## Search over strain along [0001] under uniaxial stress for a set extinction coefficient at 193 nm in Bi2TeSe2 (R-3m)

This entry looks for the strain along [0001] under uniaxial stress at which Bi2TeSe2 (R-3m) has an extinction coefficient at 193 nm of 1.52, within 0.01. The runs use r2SCAN+D3(BJ) in VASP. Runs are available only at 0, +1.2, +2.4 and +3.6 %.

The search starts at 0 %. The result there is 1.43. The search began at the end of the range. That first value was too low. So the remaining settings all lie on one side. Next comes +1.2 %, which gives 1.49. Still short of the target, though the last step helped. The search goes on to +3.6 %. There the value is 1.54. The next setting comes from a straight line through the last two runs, which gives about +2.6 %. The nearest available choice is +2.4 %. The run there gives 1.52. That is within the allowed distance from 1.52. The search is complete.